Minimum optical phonon frequency of BaGa2H2 (P-3m1) as a function of strain along [0001] under uniaxial stress

This search varies the strain along [0001] under uniaxial stress for BaGa2H2 (P-3m1). The target is a minimum optical phonon frequency of 96.90 cm⁻¹, give or take 0.50 cm⁻¹. The calculations use PET-MAD-S 1.6 in UPET. Runs are possible only at -3, -1.5, 0, +1.5 and +3 %.

The first run, at 0 %, gives 98.66 cm⁻¹. This lies above the target. A second run at -1.5 % should show which way to go. It yields 100.95 cm⁻¹. A linear estimate from the last two runs points to about +1.2 %. We run at +1.5 %, the closest setting available. The result is 96.62 cm⁻¹. The result lies within the tolerance. No further runs are needed.